# Choosing the strain along [001] under uniaxial stress that gives ZrTiO4 (Cmmm) a wanted volume per atom

This search concerns ZrTiO4 (Cmmm) and its volume per atom. The target is 11.54 Å³, with a tolerance of 0.01 Å³. The setting to vary is the strain along [001] under uniaxial stress, and the runs use rigid-ion Morse in LAMMPS 22 Jul 2025. The available settings are limited to -1.5, -0.75, 0, +0.75 and +1.5 %.

We begin with a run at 0 %. This gives 11.61 Å³. The current value is too high. From physics, stretching a crystal usually gives it more volume. The search therefore moves to -1.5 %. This run gives 11.54 Å³. The result falls inside the tolerance. The search is complete.